I wanted to find out which of 12 crystals that contain carbon had an effective electron mass of 0.29 mₑ, within 0.02 mₑ. The candidates were calculated one at a time with r2SCAN in VASP 6.6.1. For each candidate, the band gap was known from earlier calculations. The values were as follows.

```
candidate,band gap (eV)
ZnPCN (Fdd2),1.995
CaHgC2O6 (R-3),2.518
Mg6SiTe2C (Fm-3m),1.171
LiGaC (half-Heusler),1.281
NaLi3C2O6 (C2/m),5.052
GeC3O8 (C2),5.045
In2H2C (I-4m2),0.787
CuCNO (P6_3mc),1.700
BaCO3 (R3m),5.141
Rb2CO3 (P6_3/mcm),4.504
Ag2CO3 (P6_3/mmc),1.084
Si14Ge4SnC (P1),0.536
```

Since earlier results for crystals that contain carbon mostly paired a larger band gap with a larger effective electron mass, this was used to decide which candidate to try. The first calculation was for NaLi3C2O6, and the result was 0.79 mₑ. Since the result was above the target, I moved to a smaller band gap and took CuCNO (1.700 eV). This gave 0.64 mₑ. To bring the value down, a candidate with a smaller band gap was needed. The choice was Si14Ge4SnC, at 0.536 eV, and its result was 0.28 mₑ. This crystal was therefore the one sought, found after three runs.